Adjustment of biaxial strain in the (001) plane to set the density of ZnH8Br2N4 (C2/m)

At which biaxial strain in the (001) plane does the density of ZnH8Br2N4 (C2/m) come to 2.992 g/cm³, within 0.009 g/cm³? Runs with PET-MAD-S 1.6 in UPET were made to find out. Runs were possible only at the following settings: -1, 0, +1 and +2 %.

A first run at -1 % gave 3.103 g/cm³. The value so far was too high. Since stretching a crystal usually lowers its density, the next run used 0 %, which gave 3.060 g/cm³. A linear estimate from the last two runs put the target at about +1.6 %. The run was made at +2 %, the nearest available, and gave 2.969 g/cm³. Since the target fell between the runs at 0 % and +2 %, +1 % was tried next and gave 3.012 g/cm³. Neither +1 % nor +2 %, adjacent among the available settings, gave a result within the tolerance, although 2.992 g/cm³ lay between their results. Interpolating linearly between the two suggested about +1.5 %. The better result came from +1 %, with 3.012 g/cm³.